Which of the crystals of space group Pmn2_1 has the wanted band gap

The task was to find a crystal with a band gap of 5.90 eV, within 0.30 eV, among 12 crystals of space group Pmn2_1. Calculations used HSE06@PBE in GPAW, one crystal after another. A prior relaxation with PBE supplied the crystal structures.

Each candidate came with a known mean atomic mass, shown below.

```
candidate   mean atomic mass (u)
ZnBeO2                      26.6
Li3PO4                      14.5
ZnCdO2                      52.4
InHO2                       37.0
Li3AsO4                     20.0
AlInSbAs                    84.6
HfWO5                       63.2
ZnCd2TeSeS                  88.1
AlHO2                       15.0
ZnCdSe2                     83.9
HfMoO5                      50.6
GaHO2                       25.7
```

We relied on a trend seen in crystals of space group Pmn2_1. Where the mean atomic mass was higher, the band gap was mostly smaller. The next candidate was picked on that basis.

A first calculation on HfMoO5 gave a band gap of 2.44 eV. The result was below the target. We chose Li3PO4, whose mean atomic mass was lower at 14.5 u. It gave 7.69 eV. A linear estimate placed the target at a mean atomic mass of about 26.8 u. Among the remaining crystals, ZnBeO2 was closest at 26.6 u. It came out at 4.08 eV. We drew a straight line through the last two results. It reached the target at a mean atomic mass of about 20.5 u. The closest remaining candidate was Li3AsO4 (20.0 u). It gave 6.05 eV. This was the one. It met the target of 5.90 eV, and the search ended after four runs.